The target is a density of 11.840 g/cm³ for PdPt7Si7Ge (Pm), within 0.004 g/cm³, and the setting to find is the strain along [001] under uniaxial stress. The runs used r2SCAN in VASP. Runs are possible only at -0.75, 0, +0.75 and +1.5 %.

The first setting is 0 %. The result is 11.867 g/cm³.

The value so far is too high. Since stretching a crystal usually lowers its density, the next run was +0.75 %, which gave 11.839 g/cm³. The result is within the tolerance. The search is finished after two runs.